## Finding the pressure that gives MgSn5O6 (P4mm) a chosen volume per atom

This search uses r2SCAN+D3(BJ) in VASP 6.6.1 to find the pressure at which MgSn5O6 (P4mm) reaches a volume per atom of 16.27 Å³ within 0.10 Å³. Runs were not possible at arbitrary settings. We could use 0, 2, 4, 6 and 8 GPa and no others.

At 0 GPa, the starting point, the calculation yields 17.29 Å³.

The result so far is too high. Since pressure lowers the volume per atom, the next setting should lie on the side that corrects this, so we ran 2 GPa, which gave 16.29 Å³. That is close enough to the target of 16.27 Å³, and no further runs were needed. In total the search took two runs.